For Ba2SrZr3O9 (P-3m1), the aim is to find the share of Zr replaced by Sn at which the formation energy comes to -3.22 eV/atom, within 0.07 eV/atom, using MACE-MPA-0 calculations in MACE. Within this work, runs are possible at 0, 33.3, 66.7 and 100 % and at no other settings.

Starting at 100 %, the calculation gives -2.33 eV/atom.
A value that is too high at an end of the range leaves just one direction to go. So the search moves to 66.7 %. This run gives -2.69 eV/atom.
According to a linear estimate from the last two runs, the target lies near 18 %. The closest available setting, 33.3 %, gives -3.04 eV/atom.
Still short of the target after a step in the right direction, the search goes on to 0 %. The result is -3.37 eV/atom.
Neither of the adjacent settings 0 % and 33.3 % meets the tolerance, although the target of -3.22 eV/atom lies between their results. The closest result belongs to 0 %, with -3.37 eV/atom. A linear estimate between the two puts the crossing at roughly 15 %.